### Finding the share of Y replaced by Sc that gives Y4ZrHfO10 (Amm2) a chosen effective hole mass

For Y4ZrHfO10 (Amm2), I searched for the share of Y replaced by Sc that gives an effective hole mass of 1.768 mₑ within 0.001 mₑ, using calculations with PBE in VASP. Runs were possible only at 25, 50, 75 and 100 %, so I had to choose from these values.

At 25 %, where I began, the value came out as 1.771 mₑ. Since I had started at one end of the range and the result was too high, I could only move in one direction. I chose 75 % next, and it gave 1.740 mₑ. Between 25 % and 75 % the result passes the target, so I ran 50 % next. This gave 1.768 mₑ. Because this result is within the tolerance of the target, I did not need any further runs.